At which biaxial strain in the (110) plane does the volume per atom of TaCu3S4 (P-43m) reach 19.3 Å³, within 0.1 Å³? Calculations with PBEsol in VASP 6.6.1 answer this. Each candidate setting must come from this list: -3, -1.5, 0, +1.5 and +3 %.

The search opens at 0 % with a result of 20.1 Å³.

The value so far is too high. Since stretching a crystal usually gives it more volume, the next run moves to -3 %, which gives 19.3 Å³. The value falls inside the tolerance around the target, which ends the search after two runs.